# Si7Ge (Pm) and share of Si replaced by P: a step-by-step search for a wanted lattice parameter a

This search asks which share of Si replaced by P gives Si7Ge (Pm) a lattice parameter a of 6.3806 Å, with a tolerance of 0.0090 Å. The answer comes from a series of calculations with PET-OMat-S in UPET 0.3.1. Only 0, 3.57, 7.14 and 14.29 % are available as settings for the runs, and any answer must be chosen from among them.

A first run at 7.14 % gives us 6.3246 Å. The value falls short of the target, but we need a second point to see the trend. At 3.57 % we obtain 6.3567 Å.

A linear estimate from the last two runs points to roughly 0.9 %. The nearest setting we can use is 0 %, which gives 6.3829 Å. That result is close enough to the target, 6.3806 Å, and the search ends after three runs.

It helps to see the runs side by side, so the table that follows collects them in the order we ran them.

```
share replaced (%)   a (Å)
7.14                6.3246
3.57                6.3567
0                   6.3829
```